Screening crystals that contain phosphorus for a target minimum optical phonon frequency

The question addressed is which of 12 crystals that contain phosphorus reaches a minimum optical phonon frequency of 102.62 cm⁻¹, within 6.00 cm⁻¹. The minimum optical phonon frequency is obtained candidate by candidate from PBEsol calculations in the unnamed code. As a basis for the selection, the table lists the previously known mean atomic mass of each candidate.

| candidate | structure | mean atomic mass (u) |
|---|---|---|
| Ga2BP3 | Imm2 | 40.5 |
| Li2PNO2 | Cmc2_1 | 15.1 |
| TaReMoP3 | P-6 | 92.7 |
| Mo6As5P | P-62m | 81.8 |
| GaIn3Sb3P | Pmm2 | 101.3 |
| BeAl2SiP4 | I-42m | 26.9 |
| Al5Sb3P2 | R3m | 56.2 |
| Al3AsP2 | P3m1 | 36.3 |
| Al2InAs2P | I-4m2 | 58.3 |
| RbCd4P3 | R-3m | 78.5 |
| FeP2 | Pnnm | 39.3 |
| Ga2SbAsP2 | Imm2 | 66.3 |

In earlier results for crystals that contain phosphorus, the crystals with a higher mean atomic mass mostly have a lower minimum optical phonon frequency. The search makes use of this.

For GaIn3Sb3P, the first candidate, the minimum optical phonon frequency comes out as 34.69 cm⁻¹. The value is below the target. A lower mean atomic mass is therefore sought, and Ga2SbAsP2 (66.3 u) is calculated next, giving 60.50 cm⁻¹. Since the result is too low, the search moves to a lower mean atomic mass. The candidate Ga2BP3, whose mean atomic mass is 40.5 u, gives 102.57 cm⁻¹. It is thus the crystal that was sought, and the search ends here.